# Looking among crystals that contain lithium for one with the wanted formation energy

Using PBEsol in ABINIT, the formation energy of 13 crystals that contain lithium is calculated one at a time until one comes to −1.943 eV/atom, within 0.080 eV/atom.

We already have the volume per atom of each candidate from earlier calculations. I have listed them here:

| candidate | volume per atom (Å³) |
|---|---|
| Li3SbO4 (Pmn2_1) | 11.365 |
| Li3PO4 (Pmn2_1) | 9.605 |
| Li3AsO4 (Pmn2_1) | 10.410 |
| Li2Te (antifluorite) | 22.385 |
| Li3Al2GaO6 (C2/m) | 8.294 |
| LiScO2 (R-3m) | 12.307 |
| NaLiTa2O6 (Amm2) | 12.185 |
| Na5Li3O4 (P-43m) | 12.037 |
| Rb2LiRhCl6 (P-3m1) | 25.050 |
| Na3LiO2 (Pn-3m) | 12.787 |
| BaLiH3 (cubic perovskite) | 12.315 |
| RbLiO (Pnma) | 16.626 |
| LiTlGe (half-Heusler) | 22.170 |

The choice was guided by earlier results for crystals that contain lithium, where those with a larger volume per atom mostly had a higher formation energy.

I started with Li3PO4, which gave −2.470 eV/atom. The result lies below the target. The next candidate was Na3LiO2, with a larger volume per atom of 12.787 Å³, and it gave −1.287 eV/atom. From the two latest results, a straight line suggests a volume per atom of roughly 11.023 Å³. Among the remaining candidates, Li3SbO4 is closest with 11.365 Å³. Its result was −1.821 eV/atom. The linear estimate from the last two results is a volume per atom of about 11.040 Å³. The remaining candidate nearest to that is Li3AsO4, at 10.410 Å³, and it gave −1.970 eV/atom. Since that is close enough to −1.943 eV/atom, this crystal is the one the search was meant to find, and the search ends after four runs.